Question: at which biaxial strain in the (001) plane does the density of states near the Fermi level of TiCo (CsCl type) reach 1.177 states/eV per atom, within 0.002 states/eV per atom? I answer it with WC calculations in GPAW 26.7.0. My calculations are restricted to -1.5, 0, +1.5 and +3 %, so the answer has to come from those runs.

Run 1, at 0 %, gives 1.170 states/eV per atom. Too low, and the direction is unknown after one run. Second run at +1.5 %: 1.176 states/eV per atom. The result matches the target of 1.177 states/eV per atom closely enough, so I end the search.